## Screening crystals that contain lanthanum for a target maximum zone-centre phonon frequency without LO shift

The search covers 8 crystals that contain lanthanum for a maximum zone-centre phonon frequency without LO shift of 695.8 cm⁻¹ ± 20.0 cm⁻¹. Each candidate is calculated separately with PET-OMat-S in UPET 0.3.1. Known mean atomic mass for all candidates is listed below.

```
candidate           structure  mean atomic mass (u)
La4NiPdO8                C2/m                    61
LaScO3       cubic perovskite                    46
LaTaPb2O6                Pmm2                    83
LaSe                rock salt                   109
La6AlPb                P4/mmm                   133
LaGa3Rh                  I4mm                    90
LaAl2Co                  Cmmm                    63
La3Ti3Al2C2              P4mm                    64
```

Earlier results for crystals that contain lanthanum show that those with a higher mean atomic mass mostly have a lower maximum zone-centre phonon frequency without LO shift. This guides the choice of the next candidate.

LaGa3Rh is calculated first and gives 230.8 cm⁻¹. The value is too low. La4NiPdO8, whose mean atomic mass is lower at 61 u, gives 704.5 cm⁻¹. With this result inside the tolerance, this crystal is the answer. The search ends.